**Finding the biaxial strain in the (110) plane that gives SiGe2 (I-4m2) a target strain normal to the plane**

I wanted to find the biaxial strain in the (110) plane at which SiGe2 (I-4m2) has a strain normal to the plane of 0.829 %, give or take 0.200 %, and used LDA in VASP to get there. I can only run the calculations at -2, -1, +1 and +2 %, so the answer has to come from one of those settings.

I started at +1 % and got −0.784 %. So far the value is too low. We know that a crystal that is stretched in a plane usually gets thinner across it, so the next setting I tried was −2 %. It gave 1.553 %. A linear estimate from the last two runs gives roughly −1.1 %, so the next run was at −1 %, the closest I can do, with 0.779 %. Since this is within the tolerance, I ended the search here.

To sum up, here is each run in the sequence I carried them out:

```json
[
  {"strain (%)": 1, "normal strain (%)": -0.784},
  {"strain (%)": -2, "normal strain (%)": 1.553},
  {"strain (%)": -1, "normal strain (%)": 0.779}
]
```